## Which of the crystals that contain antimony has the wanted volume per atom?

Which of 12 crystals that contain antimony has a volume per atom of 30.15 Å³, within 0.50 Å³? We calculate the volume per atom with PET-MAD-S 1.6+D3(BJ) in UPET 0.3.1, one candidate at a time. Before the search begins, the mean atomic mass is known for every candidate. The table lists these values.

```
candidate,structure,mean atomic mass (u)
GaIn2SbAs2,Imm2,95
K5AuSbP,P6_3mc,68
AlBSbAs,R3m,59
In5Sb2P3,R3m,91
Al5Sb4As,I-4,70
Na6BiSb,P-6m2,59
AlGa2InSb4,P3m1,96
InSbTe2Se,R3m,114
Ga2InSbAs2,P3m1,88
CsWSbO6,Imma,59
Sb4Te5Se,Cm,120
Sb2Te2S,P3m1,106
```

Among crystals that contain antimony, earlier results suggest that the volume per atom is mostly larger when the mean atomic mass is higher. The search makes use of this trend.

First, we calculate CsWSbO6. The result is 15.15 Å³.

The value falls short of the target, so we go to a higher mean atomic mass. For Sb4Te5Se (mean atomic mass 120 u), the result is 32.89 Å³.

Drawing a straight line through the previous two points, the target should be near a mean atomic mass of 111 u. The nearest remaining candidate is InSbTe2Se, at 114 u, which gives 29.74 Å³.

The search ends here, as this crystal matches what we were looking for.